This search concerned the thickness of a film with (10-10) faces needed for PtTe2 (CdI2 type) to reach a surface energy of 0.56 J/m², within 0.01 J/m². The surface energy was calculated with PBE, using SIESTA. Runs could be performed only at 3.5, 7, 10.5 and 14 Å.

Starting at 7 Å, the first result was 0.42 J/m². The value was too low. Since one run alone did not show which way to go, a second run followed at 3.5 Å, giving 0.31 J/m². Since the last step had led away from the target, the search turned to the other side, to 10.5 Å, which gave 0.54 J/m². The result had moved towards the target but fell short, and the next run, at 14 Å, gave 0.56 J/m². The result lay within the tolerance of the target, so the search for 0.56 J/m² was complete after four runs.